## Lattice parameter c of TiB2 (P6/mmm) as a function of share of Ti replaced by Hf

Which share of Ti replaced by Hf gives TiB2 (P6/mmm) a lattice parameter c of 3.271 Å within 0.010 Å? Calculations with PBEsol in VASP 6.6.1 answer this. No settings other than 0, 25, 50, 75 and 100 % can be run.

At 100 %, the first calculation yields 3.450 Å.

Too high a value from the first run, made at the outermost setting, leaves one side to search. Running 50 % next yields 3.337 Å.

A straight line through the last two runs reaches the target at about 21 %. The nearest available setting is 25 %, which gives 3.267 Å.

With the result this close to 3.271 Å, within the tolerance, no further runs are needed. The search took three runs.

The table gives every run in the order of execution.

| share replaced (%) | c (Å) |
|---|---|
| 100 | 3.450 |
| 50 | 3.337 |
| 25 | 3.267 |